The question addressed here is at which strain along [001] under uniaxial stress the volume per atom of Al4SbAs2P (Pm) reaches 23.93 Å³, within 0.01 Å³, and calculations with MACE at the MACE-MPA-0 level are used to answer it. Only the settings 0, +0.8, +1.6 and +2.4 % are accessible to the calculations, which restricts the comparison to these points.

The search begins at +2.4 %, where the result is 24.18 Å³. The result so far was too high, and since stretching a crystal usually gives it more volume, the next run used +1.6 %, which gave 24.10 Å³. The last two results, joined by a straight line, point to a setting of about -0.10 %. The nearest one, 0 %, gives 23.93 Å³. This lies within the tolerance, and the search ended there.

Each of the calculations discussed above is listed in the table that follows, in the order in which it was run.

```json
[
  {"strain (%)": 2.4, "volume per atom (Å³)": 24.18},
  {"strain (%)": 1.6, "volume per atom (Å³)": 24.10},
  {"strain (%)": 0, "volume per atom (Å³)": 23.93}
]
```